Take La2CoPdSi4 (Amm2). We change its pressure until the mean nearest-neighbour distance is 2.476 Å, within 0.004 Å. The calculations are PBEsol, done in VASP 6.6.1. Nothing between the listed points is computed. The available settings are 0, 4, 8 and 16 GPa.

We start at 0 GPa. The result is 2.520 Å. The value came out too high. What we know is that pressure usually brings the atoms closer together. So 4 GPa is the sensible next step. It gives 2.499 Å.

A linear estimate from the last two points puts the target near 8.4 GPa. We run at 8 GPa, the closest available setting. That gives 2.476 Å. This meets the target 2.476 Å within the tolerance. No more runs are needed.